Among 11 crystals that contain zinc, which one has a volume per atom of 13.5 Å³, within 0.6 Å³? We calculate the volume per atom one candidate at a time with PBE+rVV10L in VASP. We already know the mean atomic mass of all the candidates:

\begin{tabular}{lrr}
\hline
candidate & structure & mean atomic mass (u) \\
\hline
ZnNi3N & Pm-3m & 51.1 \\
ZnCrTlFe & P4mm & 94.4 \\
ZnCrInFe & P4mm & 72.0 \\
LaZn3Si2 & P6/mmm & 65.2 \\
ZnGeO3 & R-3 & 37.2 \\
Zn2TeSe & P3m1 & 84.3 \\
Zn2AsBr & R3m & 71.4 \\
ZrZnP & P-62m & 62.5 \\
SrZn2N2 & P-3m1 & 49.3 \\
SrZn2As2 & P-3m1 & 73.6 \\
ZnCrGaFe & P4mm & 60.7 \\
\hline
\end{tabular}

So, going by earlier results for crystals that contain zinc, a higher mean atomic mass mostly means a larger volume per atom, and that is how the candidate is chosen. Our first pick is ZnCrInFe. It comes out at 15.1 Å³. The value lies above the target. A crystal with a lower mean atomic mass should help, so Zn2AsBr (71.4 u) is next, giving 25.9 Å³. The result for Zn2AsBr moved away from the target, against the rule of thumb, so the mean atomic mass isn't the whole story. Still, the search goes on. We're above the target, so we pick ZnGeO3, whose mean atomic mass of 37.2 u is lower. That gives 10.3 Å³. The linear estimate from the last two results is a mean atomic mass of about 44.2 u. Of those left, SrZn2N2 is nearest, with 49.3 u, and it comes out at 13.7 Å³. So the search stops here, since this crystal is the one we were after, found after four runs.